The question is which pressure gives BiVO4 (I4_1/a) a minimum direct gap of 2.21 eV, within 0.01 eV. It is answered by calculations with PBE, carried out in the unnamed code. Calculations are available only at the following settings: -2, -1, 0, 0.9, 2.1, 4.5 and 9 GPa.

The first setting tried is 9 GPa, and the value there is 2.13 eV. The search proceeds to 2.1 GPa and obtains 2.25 eV. This follows from the first run, made at the edge of the range, having returned too low a value, which left only one side to explore.

The last two runs, joined by a straight line, point to about 4.40 GPa. The nearest setting that can be used is 4.5 GPa, giving 2.21 eV. That is close enough to 2.21 eV, and no further runs are made. In total three runs were needed.